## Target in-plane stress for TbNi4Si (Cmmm): a search over the biaxial strain in the (001) plane

This section describes how I searched for the biaxial strain in the (001) plane at which the in-plane stress of TbNi4Si (Cmmm) equals -2.48 GPa within 0.20 GPa, with calculations at the PBE level in VASP. Only -1, -0.5, +0.5 and +1 % can be used as settings.

A first run at +0.5 % results in 1.19 GPa.
I found the value to be too high. As more stretching needs more tensile stress, the next setting to try was -1 %, and it gave -2.61 GPa.
That is close enough to the target of -2.48 GPa, and no further runs were needed.